**Finding the biaxial strain in the (001) plane at which SrHfO3 (Pnma) reaches a target band gap**

Here the biaxial strain in the (001) plane is varied until the band gap of SrHfO3 (Pnma) comes to 3.87 eV, allowing 0.02 eV either way. Each run is a PBE calculation in CP2K. For the structures themselves, a relaxation with PBEsol was done first, and these calculations start from it. Only the following settings can be run: 0, +1.2, +2.4 and +3.6 %.

The first run, at 0 %, gives 4.31 eV. At an end of the range, the first value was too high. There is nothing further out to try, so the search steps inward to +1.2 %, where the value is 4.19 eV.

A straight line through the last two runs reaches the target at about +4.4 %. The nearest available setting is +3.6 %, which gives 3.88 eV. That counts as a match for the target, and the search is finished after three runs.

To keep track, this table collects each run mentioned above in chronological order.

| strain (%) | band gap (eV) |
|---|---|
| 0 | 4.31 |
| 1.2 | 4.19 |
| 3.6 | 3.88 |